Matching a wanted density of states near the Fermi level with one of the crystals that contain titanium

Which of 13 crystals that contain titanium has a density of states near the Fermi level of 0.84 states/eV per atom, within 0.03 states/eV per atom? We calculate the density of states near the Fermi level for one candidate at a time, with PBE in GPAW 26.7.0. Here is the mean nearest-neighbour distance of each candidate, as found in earlier calculations.

| candidate | structure | mean nearest-neighbour distance (Å) |
|---|---|---|
| TiPdSi | F222 | 2.615 |
| TiTa3B4 | Pm-3m | 2.292 |
| TiTa2Si4Ge2 | C2 | 2.595 |
| Ti4AlInP2 | P-6m2 | 2.525 |
| ZrTiGe2 | R-3m | 2.639 |
| Ti2PtWSi4 | Pm | 2.489 |
| Ti4PtSi3 | Pm | 2.514 |
| TiAgPt2 | P4/mmm | 2.803 |
| TiTaNb2C4 | P2/m | 2.213 |
| Ti3InC | Pm-3m | 2.298 |
| TiCu | CsCl type | 2.673 |
| Ti2NbN3 | Immm | 2.129 |
| TiCoSn | P6_3/mmc | 2.628 |

In earlier results for crystals that contain titanium, the density of states near the Fermi level mostly rises with the mean nearest-neighbour distance, so a larger mean nearest-neighbour distance points to a higher density of states near the Fermi level. This guides our choice. Candidate one is TiTa2Si4Ge2, and its density of states near the Fermi level is 0.26 states/eV per atom. The result is below the target, so we move to a larger mean nearest-neighbour distance. The crystal TiAgPt2, at 2.803 Å, gives 1.06 states/eV per atom. A linear estimate from the last two results points to a mean nearest-neighbour distance near 2.746 Å. The closest remaining candidate is TiCu, at 2.673 Å, which gives 1.92 states/eV per atom. The rule of thumb fails for TiCu: its result moved away from the target. The mean nearest-neighbour distance is not the whole story, so we go on. To come down, we choose TiCoSn, whose mean nearest-neighbour distance is smaller, at 2.628 Å. Its result is 0.88 states/eV per atom. A straight line through the last two results puts the target at a mean nearest-neighbour distance of about 2.626 Å. Of the crystals left, TiPdSi (2.615 Å) comes nearest, and it gives 0.82 states/eV per atom. This is the crystal we were looking for.